### Finding the biaxial strain in the (001) plane that gives ZrN (rock salt) a desired volume per atom

We want to find the biaxial strain in the (001) plane at which ZrN (rock salt) has a volume per atom of 12.290 Å³, to within 0.030 Å³, using r2SCAN calculations in the unnamed code. Calculations are available only at the following settings: 0, +1.2, +2.4 and +3.6 %.

The first run, at 0 %, gives 12.056 Å³.

With the result too low, we can rely on a simple physical fact: stretching a crystal usually gives it more volume. The setting that this suggests next is +2.4 %, and it gives 12.508 Å³.

Following a straight line through the previous two results leads to about +1.2 %, so the next run is at +1.2 %. It gives 12.284 Å³.

This is close enough to 12.290 Å³ to end the search, which took three runs in total.